# Number of layers as a route to a target ionisation energy in MgCl2 (R-3m)

The aim is to find the number of layers at which MgCl2 (R-3m) has an ionisation energy of 8.102 eV, within 0.008 eV. Each run is a PBE+D3(BJ) calculation in VASP 6.6.1. A run can be set up at 1, 2, 3 and 4 layers, but not at any other setting.

The search starts at 1 layer. The result is 8.218 eV. An end setting was tried first, and the value it gave lies above the target. The remaining candidates are therefore all on one side. 3 layers is next and yields 8.097 eV. This is within the tolerance. The search is complete.